## Biaxial strain in the (010) plane required for a target mean nearest-neighbour distance in Cu3Ag9Sn4 (Pm)

Target: a mean nearest-neighbour distance of 2.843 Å for Cu3Ag9Sn4 (Pm), within 0.005 Å. Variable: biaxial strain in the (010) plane. Method: SevenNet-0 in SevenNet 0.13.0. Runs are available only at -4.5, -3, -1.5 and 0 %.

Run 1 at −1.5 % yields 2.815 Å.

Current result: too low. Because stretching a crystal usually moves its atoms apart, the search moves to 0 %. Result: 2.840 Å. This is within tolerance. The search ends.